This part concerns MoO3 (single layer). Using PBE calculations in Quantum ESPRESSO, I search for the biaxial strain in its plane at which its band gap is 2.04 eV, give or take 0.03 eV. I have set up calculations at -1.6, -0.8, 0, +0.8 and +1.6 % only. Settings between these values are not possible.

My first calculation was at 0 %. The result is 1.92 eV. This is too low. One run does not tell me which direction to go, so I made a second run at -0.8 %, which gives 1.78 eV. On a linear estimate through the last two runs, the target lies at about +0.69 %. I used +0.8 %, the nearest available, and obtained 2.05 eV. This is within the tolerance, so I stopped the search after three runs.